For WMoTe2S2 (P-6m2), the biaxial strain in the (10-10) plane is varied until the volume per atom comes to 20.57 Å³, within 0.04 Å³. The calculations use LDA in SIESTA. Runs are possible at -0.8, 0, +0.8 and +1.6 % only.

Run 1, at 0 %: 20.31 Å³. The search moves to +1.6 %, because the value is too low and stretching a crystal usually gives it more volume. At +1.6 % the result is 20.85 Å³. A straight line through the last two runs reaches the target at about +0.77 %. The nearest available setting is +0.8 %, which gives 20.58 Å³. This is within the tolerance, and the search ends after three runs.